KMgF3 (cubic perovskite): the biaxial strain in the plane normal to [001] is sought at which the shortest interatomic distance equals 1.971 Å within 0.003 Å. Runs use PBEsol in the unnamed plane-wave code. Runs are available only at -3, -2.4, -1.8, -1.2, -0.6 and 0 %.

At 0 % the result is 1.996 Å. The result so far is too high, and stretching a crystal usually moves its atoms apart. This points to −0.6 %, which gives 1.984 Å.

A straight line through the last two runs reaches the target at about −1.25 %. The nearest available setting, −1.2 %, gives 1.972 Å. This is within tolerance. The search ends.